# Selection among crystals that contain cobalt by density

Candidates are calculated one after another until one has a density of 6.659 g/cm³, within 0.200 g/cm³. The pool holds 9 crystals that contain cobalt. The method is MS2 in VASP. The mean atomic mass of each candidate is already known. The table lists it.

```
candidate          mean atomic mass (u)
Fe5Co3NiPt (P4mm)                    71
Zr4CoNi3Si4 (Pm)                     59
Co3Ni2Si10 (Immm)                    38
CoCuMo6 (Pm-3)                       87
CoNi2RuSi8 (P2/m)                    42
CoNi2WSi8 (P2/m)                     49
Al2CoIr (I4/mmm)                     76
CoCu2SnS4 (Fmm2)                     54
CoGe (P2_13)                         66
```

This search draws on earlier results for crystals that contain cobalt. In those, the density was mostly higher when the mean atomic mass was higher. The next candidate is chosen accordingly. First, CoCu2SnS4 is calculated. It gives 4.649 g/cm³. This is below the target. The next candidate should have a higher mean atomic mass. The choice is CoGe (66 u), which gives 9.187 g/cm³. The linear estimate from the last two results is a mean atomic mass of roughly 59 u. Zr4CoNi3Si4, with 59 u, is the closest of those left, and its result is 6.730 g/cm³. This crystal is the one that was looked for.